This section looks for a density of 4.700 g/cm³, to within 0.200 g/cm³, among 10 crystals of space group F-43m that contain oxygen. The density of each candidate is computed separately with MACE-MPA-0+D3(BJ) in MACE. The known mean atomic mass of the candidates is as follows.

| candidate | mean atomic mass (u) |
|---|---|
| TaPbSbO6 | 67.3 |
| Sc4ZnCdO8 | 34.7 |
| MgSc4ZnO8 | 28.4 |
| BaSrZrPbO6 | 61.9 |
| BaMgHfTiO6 | 48.4 |
| SiCO4 | 17.3 |
| Cu8Se3O | 63.4 |
| KHfTiBiO6 | 57.0 |
| HfSiO4 | 45.1 |
| SrMgHfTiO6 | 43.4 |

For crystals of space group F-43m that contain oxygen, earlier results indicate that the density is mostly higher where the mean atomic mass is higher. The choice of candidates follows this. For the first candidate, Cu8Se3O, the density comes out as 5.253 g/cm³. This lies above the target. With its lower mean atomic mass of 57.0 u, KHfTiBiO6 is calculated next and gives 7.407 g/cm³. KHfTiBiO6 does not follow the expected trend: its result moved away from the target. Other factors besides the mean atomic mass matter, and further candidates are calculated. Being above the target, this calls for a lower mean atomic mass. Sc4ZnCdO8, at 34.7 u, gives 4.605 g/cm³. This crystal satisfies the tolerance and is the one looked for, and the search concludes after three runs.